Problem: at which biaxial strain in the (110) plane does the mean nearest-neighbour distance of AlP (zinc blende) reach 2.339 Å, within 0.002 Å? We answer this with PET-OMat-S calculations in UPET. Calculations are available only at the following settings: -3, -2, -1 and 0 %.

A first calculation at 0 % returns 2.385 Å.

Physics tells us that stretching a crystal usually moves its atoms apart. With the current value too high, the search moves to -2 %, which gives 2.354 Å.

Next, a straight line through the two latest points suggests about -3.0 %. The nearest available choice, -3 %, yields 2.340 Å.

That value lies close enough to the target of 2.339 Å, and the search stops after three runs.

The table below lists every run described above, in the order in which it was made.

```
strain (%)	mean nearest-neighbour distance (Å)
0	2.385
-2	2.354
-3	2.340
```